Let us ask at what biaxial strain in the plane normal to [001] the pressure of BAs (zinc blende) equals −3.08 GPa, allowing a tolerance of 0.20 GPa. The answer comes from calculations with r2SCAN, made in the unnamed code. Only a discrete set of settings can be examined here, namely +0.5, +1, +1.5, +2 and +2.5 %.

The search starts at +1 %, where the calculation gives −2.09 GPa. The value so far is too high. Since stretching a crystal lowers the pressure in it, the next setting lies on the side that corrects this, and it is +1.5 %. It gives −3.07 GPa. The target of −3.08 GPa is thus met within the tolerance, and the search ends.